# Which of the crystals of space group P4/mmm has the wanted elastic constant C13

The aim is to identify, among 11 crystals of space group P4/mmm, a crystal with an elastic constant C13 of 68 GPa within 7 GPa, calculating the elastic constant C13 of one candidate after another with PBEsol in VASP 6.6.1.

The following table gives, for each candidate, the formation energy obtained in earlier calculations.

```
candidate	formation energy (eV/atom)
K4HBr3	-1.41
Ti3Cu2W	-0.05
Zn3BN3	-0.06
K3I2Br	-1.64
CdPd	-0.41
TaAlIr2	-0.83
Rb3I2Br	-1.68
CoPt	-0.08
Cs3I2Br	-1.76
SrCrO2	-2.18
CsMg4P3	-0.66
```

The choice is guided by earlier results for crystals of space group P4/mmm, in which the formation energy and the elastic constant C13 mostly rise together.

The first candidate is CdPd, with a calculated elastic constant C13 of 128 GPa. The value is too high, which points to a lower formation energy. The next choice, TaAlIr2 at -0.83 eV/atom, yields 194 GPa. For TaAlIr2 the result departed from the target against expectation, showing that the formation energy is only part of the picture. The search carries on from here. As the result is too high, the search moves to a lower formation energy and takes SrCrO2 (-2.18 eV/atom), which comes out at 72 GPa. This meets the target of 68 GPa within the tolerance, so this crystal is the match, after three runs.